Looking for the pressure that puts the mean nearest-neighbour distance of B2PN (P3m1) at 1.719 Å to within 0.001 Å, using GFN1-xTB calculations in tblite 0.8.0. The available settings are limited to 0, 2, 4 and 6 GPa, and the answer must be sought among these.

The first run, at 0 GPa, gives 1.722 Å. 2 GPa is the next setting to try, since the current value is too high and pressure usually brings the atoms closer together. It comes out at 1.718 Å.

That matches 1.719 Å within the tolerance. Search finished. For the record, interpolation between runs puts exactly 1.719 Å at about 1.50 GPa.